To find the strain along [110] under uniaxial stress that brings the uniaxial stress of YSc2InN4 (I-4m2) to 4.45 GPa (within 0.50 GPa), I ran a series of PBEsol calculations with VASP. You can't pick an arbitrary value here. Runs are possible only at -1.6, -0.8, +0.8 and +1.6 %.

A first calculation at +0.8 % comes out at 2.44 GPa.

At this point the result is too low. The physics helps here: more stretching needs more tensile stress. So +1.6 % is the sensible next step, and it returns 4.77 GPa. That is within the tolerance, so the search stops here.